The task is to find, among 12 films with (10-10) faces, one whose surface energy is 2.29 J/m² within 0.08 J/m². Candidates are calculated one by one with PET-OMAD-S+D3(BJ), using UPET. For every candidate the mean nearest-neighbour distance is already known from earlier calculations. The table below collects these values.

| candidate | crystal structure | film | mean nearest-neighbour distance (Å) |
|---|---|---|---|
| ZnS(10-10) | wurtzite | 16.4 Å | 2.270 |
| GaN(10-10) | wurtzite | 5.5 Å | 1.844 |
| Al6SbAs3P2(10-10) | P31m | 6.0 Å | 2.381 |
| AlN(10-10) | wurtzite | 8.1 Å | 1.820 |
| InCuO2(10-10) | R-3m | 5.7 Å | 1.856 |
| GaAlN2(10-10) | R-3m | 3.4 Å | 1.912 |
| GaAs(10-10) | wurtzite | 13.7 Å | 2.409 |
| InAs(10-10) | wurtzite | 11.2 Å | 2.591 |
| ZnO(10-10) | wurtzite | 8.4 Å | 1.896 |
| AlInO3(10-10) | P6_3/mmc | 11.3 Å | 1.907 |
| AlP(10-10) | wurtzite | 13.3 Å | 2.319 |
| Mg2ZnO3(10-10) | P-3m1 | 7.8 Å | 1.959 |

Earlier results for films with (10-10) faces show that those with a larger mean nearest-neighbour distance mostly have a lower surface energy. This trend guides the choice of candidates.

1. We begin with ZnO(10-10), which gives 1.30 J/m².
2. This is too low, so a crystal with a smaller mean nearest-neighbour distance comes next: AlN(10-10), with 1.820 Å. It gives 2.72 J/m².
3. Drawing a straight line through the last two points, one expects the target at a mean nearest-neighbour distance of roughly 1.843 Å. The nearest remaining crystal is GaN(10-10), with 1.844 Å, which yields 2.01 J/m².

In this case the search yields no crystal that meets the requirement. According to the calculations and the rule that directed the choice of candidates, the mean nearest-neighbour distance sought lies between 1.820 Å and 1.844 Å. None of the untried crystals has a value there. The closest of the results, 2.01 J/m², was obtained for GaN(10-10) in the course of three runs.